## Searching films that contain magnesium for a target band gap

Target: a band gap of 6.080 eV, within 0.080 eV. Candidates: 10 films that contain magnesium. Method: PBEsol in GPAW 26.7.0, one candidate per run.

From earlier calculations, the candidates have the following mean nearest-neighbour distances:

| candidate | crystal structure | film | mean nearest-neighbour distance (Å) |
|---|---|---|---|
| MgGeSe3(11-20) | R3c | 6.6 Å | 2.38 |
| MgInPb2(100) | – | 11 Å, In at the surface | 3.17 |
| MgF2(001) | rutile | 10.7 Å | 1.94 |
| MgS2(11-20) | R-3m | 3.9 Å | 2.21 |
| Mg2Cu3Si(10-10) | P6_3/mmc | 8.6 Å | 2.52 |
| Li2Mg3Au(10-10) | P-3m1 | 16.1 Å | 2.77 |
| MgScAl2(111) | – | 8 Å, Al at the surface | 3.00 |
| CaMgSi4(11-20) | – | 8 Å, Mg at the surface | 2.62 |
| MgSn2Br6(10-10) | P-31m | 12.3 Å | 2.71 |
| MgPbSeC(11-20) | R3m | 3.9 Å | 2.22 |

Within films that contain magnesium, earlier results indicate that the band gap is mostly smaller where the mean nearest-neighbour distance is larger. This guides which candidate comes next.

For Mg2Cu3Si(10-10), the first candidate, the band gap comes out as 0.000 eV. The value falls short of the target, which points to a smaller mean nearest-neighbour distance. MgS2(11-20), with 2.21 Å, gives 1.692 eV. A smaller mean nearest-neighbour distance should raise the result, so MgF2(001) (1.94 Å) follows and gives 6.087 eV. This crystal is the one sought, and the search ends.